Calculations with PBE in VASP are used to find the strain along [001] under uniaxial stress at which the mean nearest-neighbour distance of Na2Te (antifluorite) comes to 3.161 Å, within 0.001 Å. For this question, results can be obtained at -3, -2, -1 and 0 % only.

A first run was made at 0 %, giving 3.170 Å. Because stretching a crystal usually moves its atoms apart, a value that is too high indicates on which side the next setting should lie. The run is therefore made with -1 %. It gives 3.165 Å. A linear estimate from the last two runs places the target near -1.8 %. The closest available setting is -2 %, where 3.161 Å was obtained. This agrees with the target of 3.161 Å within the tolerance. The search is therefore completed, after three runs.